At what biaxial strain in the (0001) plane does the strain normal to the plane of NbMoCN (P3m1) reach 1.0 %, to within 0.1 %? We answer this with calculations using AM05 in Quantum ESPRESSO 7.5. We can carry out runs at -2.4, -1.2, +1.2 and +2.4 % and at no other settings.

The search opens with a run at -1.2 %, which gives 0.6 %. So far the value is too low. Physics gives a clear hint here: a crystal that is stretched in a plane usually gets thinner across it. Following that hint, we move to -2.4 % and obtain 1.2 %. Between -2.4 % and -1.2 % the result passes 1.0 %, but there is no setting in between to try, and neither end lies close enough. We report -2.4 % as the closest, with 1.2 %. A linear estimate places the target near -2.0 %.